Reaching a set lattice parameter a in NaLaHf2O6 (P4/mmm) by adjusting the pressure

For NaLaHf2O6 (P4/mmm), the pressure is varied until the lattice parameter a reaches 4.06 Å within 0.01 Å. Each run is a PBE calculation in VASP 6.6.1. Results are available for 0, 3, 6 and 9 GPa, and nowhere in between.

At 0 GPa, the starting run gives 4.08 Å. It is known that pressure usually shortens the lattice parameters. With the current value too high, the next setting is 6 GPa, and it gives 4.03 Å. Following a straight line through the last two points, the target should be reached near 2.4 GPa. At 3 GPa, the closest available setting, the result is 4.06 Å. With the target of 4.06 Å met within the tolerance, the search ends.